### The biaxial strain in the (001) plane at which MoSiC2 (P-4m2) reaches the wanted mean nearest-neighbour distance

For MoSiC2 (P-4m2), we want a mean nearest-neighbour distance of 1.971 Å (within 0.001 Å) and ask which biaxial strain in the (001) plane gives it. Calculations with PBE in ABINIT 10.8.3 were used to find out. The runs were limited to 0, +1, +2 and +3 %, so no other settings were available to us.

At 0 %, the result is 1.947 Å. So far the value is too low. We know that stretching a crystal usually moves its atoms apart, so the next step was +2 %, which gave 1.963 Å. A linear estimate based on the last two runs gives about +3.0 %. We ran +3 %, as close to that as possible, and obtained 1.971 Å. This is close enough to 1.971 Å, and we are done after three runs.